Calculations with r2SCAN, run in the unnamed plane-wave code, were used to find the biaxial strain in the (11-20) plane that brings the in-plane stress of V5CN4 (R-3m) to -9.4 GPa, allowing a deviation of 1.0 GPa. Calculations for this entry are available only at -2, -1, +1 and +2 %.

A first calculation at -1 % returns -6.5 GPa.

The value so far is too high, and since more stretching needs more tensile stress, the next setting to try is -2 %, which gives -12.9 GPa. Although -2 % and -1 % are adjacent settings whose results enclose the target of -9.4 GPa, neither falls within the tolerance, so the search finds no match. Of the two, -1 % comes closest at -6.5 GPa. A linear interpolation between them suggests the target would be reached near -1.5 %.